Target: a formation energy of −0.692 eV/atom, within 0.100 eV/atom, among 12 crystals of space group Imma. Candidates are calculated one at a time with LDA in CP2K 2026.2.

The volume per atom of each candidate is known from earlier calculations:

| candidate | volume per atom (Å³) |
|---|---|
| Sn4Se3S | 24.978 |
| CdNiO4 | 14.032 |
| MgZnGeS4 | 18.979 |
| TiSnS4 | 20.357 |
| ZnAlInO4 | 10.836 |
| MgGaInO4 | 11.495 |
| AlCuSnO4 | 10.755 |
| Ge2C | 14.626 |
| Si2C | 11.903 |
| TiHgO3 | 11.010 |
| Pb2C | 22.683 |
| Sn2C | 19.748 |

The choice relies on earlier results for crystals of space group Imma: where the volume per atom is larger, the formation energy is mostly higher.

The first candidate is Pb2C, with a formation energy of 0.773 eV/atom. A candidate with a smaller volume per atom should bring the value down. The next one is CdNiO4, whose volume per atom is 14.032 Å³, and it gives −0.713 eV/atom. This crystal satisfies the search for −0.692 eV/atom. Total: two runs.